Among 10 crystals of four elements, we seek one with a mean nearest-neighbour distance of 2.5551 Å (within 0.0200 Å). Candidates are calculated singly, with r2SCAN in GPAW 26.7.0, until one meets this.

For each candidate we already know the mean atomic mass, as listed below.

| candidate | structure | mean atomic mass (u) |
|---|---|---|
| HfMoCN | P-6 | 75.11 |
| Ta4NbMoC6 | Cm | 82.06 |
| Na4PtRuSb4 | C2/m | 87.52 |
| Al2GaSb2As | P3m1 | 73.69 |
| Ti3Co3Si2Ge | P-62m | 49.91 |
| LaY2AlO6 | Cmc2_1 | 43.97 |
| Ga2In2Sb3As | Pm | 101.16 |
| Al4SbAsP2 | P-42m | 45.82 |
| HfTaNb2C4 | Cmmm | 74.16 |
| Sc2Al2InN5 | C2/c | 32.87 |

For crystals of four elements, previous results indicate that the mean nearest-neighbour distance is mostly larger where the mean atomic mass is higher. The search makes use of this when choosing the next crystal. The search begins with Ti3Co3Si2Ge, for which the calculation gives 2.4051 Å. Since the value falls short of the target, the next candidate should have a higher mean atomic mass. This is Al2GaSb2As, at 73.69 u, which yields 2.5597 Å. This crystal meets the requirement, and the search is complete.